Finding the pressure that gives Al4In2Sb5N (P3m1) the wanted lattice parameter a

What we want is the pressure at which Al4In2Sb5N (P3m1) has a lattice parameter a of 4.283 Å, give or take 0.009 Å. To find it, we run MACE-MPA-0 calculations in MACE 0.3.16. Before guessing, remember that the setting can only be 0, 1.5, 3, 4.5 and 6 GPa, because those are the runs we are able to do.

Starting with 0 GPa, the result is 4.304 Å.

Here is the reasoning. The value is too high, and pressure usually shortens the lattice parameters. Following that, we pick 1.5 GPa and get 4.257 Å. Between 0 GPa and 1.5 GPa the result crosses 4.283 Å, but those are neighbouring settings and neither lands within the tolerance. We stop here. The best we have is 0 GPa, giving 4.304 Å, and a linear estimate puts the crossing at about 0.7 GPa.